**Search over biaxial strain in the (001) plane for a target density in RbLaZr2O6 (Amm2)**

The question was at which biaxial strain in the (001) plane the density of RbLaZr2O6 (Amm2) reaches 5.52 g/cm³, within 0.01 g/cm³. We answered it with PBE calculations in VASP 6.6.1. Runs were only possible at 0, +0.8, +1.6 and +2.4 %.

At 0 %, the first calculation gave 5.69 g/cm³. Because stretching a crystal usually lowers its density and the last result was too high, the next setting followed directly: +0.8 %. Its run gave 5.63 g/cm³.

A straight line through the last two runs reached the target at about +2.27 %. The nearest available setting was +2.4 %, which gave 5.51 g/cm³. It lay within the tolerance, and the search stopped there.

The following table lists the runs in the order in which they were done.

```
strain (%)  density (g/cm³)
0                      5.69
0.8                    5.63
2.4                    5.51
```